LaPd3B (Pm-3m): finding the pressure that gives the wanted density

Which pressure brings the density of LaPd3B (Pm-3m) to 9.66 g/cm³, give or take 0.05 g/cm³? The calculations below, done with r2SCAN in GPAW, settle it. Runs were only possible at 0, 4, 8 and 16 GPa, so the answer is limited to those points.

Starting at 0 GPa, the result is 9.16 g/cm³. Here the physics helps: pressure raises the density. With the current value too low, the search moves to 4 GPa, giving 9.42 g/cm³. Based on a straight line through the previous two runs, about 7.7 GPa should do it. Running at 8 GPa, the nearest option, gives 9.65 g/cm³. That matches 9.66 g/cm³ within tolerance, so the search is done.